# Finding a crystal with a chosen maximum zone-centre phonon frequency without LO shift among crystals that contain gallium

Which of 13 crystals that contain gallium has a maximum zone-centre phonon frequency without LO shift of 643.1 cm⁻¹, within 20.0 cm⁻¹? To answer this, the maximum zone-centre phonon frequency without LO shift is calculated for one candidate at a time with SevenNet-0 in SevenNet. Values of the mean nearest-neighbour distance for all candidates, obtained in earlier calculations, are collected in the table below.

```
candidate           structure  mean nearest-neighbour distance (Å)
Al2Ga3BN6                  Cm                                1.808
Al2Ga2SnO8               C2/m                                1.887
ScGaO3       cubic perovskite                                2.211
Sc4GaN5                  Immm                                2.204
AlGa2InSb4                R3m                                2.716
GaIn2BiSe6                 R3                                2.688
GaCu3              Cu3Au type                                2.607
MgScGaO4                  R3m                                1.991
GaAuO2                   P3m1                                1.980
Ga2FePt                P4/mmm                                2.586
AlGa5As5P                P3m1                                2.456
GaIn2Sb3                 Imm2                                2.764
AlGa3In2Sb6              P3m1                                2.731
```

In earlier results for crystals that contain gallium, a lower maximum zone-centre phonon frequency without LO shift was mostly found where the mean nearest-neighbour distance was larger. This relation, limited to crystals that contain gallium, is used to select candidates.

The first candidate is Ga2FePt, with a maximum zone-centre phonon frequency without LO shift of 216.8 cm⁻¹. Too low, so the search moves to a smaller mean nearest-neighbour distance. GaAuO2, at 1.980 Å, yields 739.3 cm⁻¹. A linear estimate based on the last two results puts the required mean nearest-neighbour distance at about 2.092 Å. The nearest candidate left is MgScGaO4, with 1.991 Å, and the calculation gives 642.1 cm⁻¹. This crystal matches the target within the tolerance and is the one sought.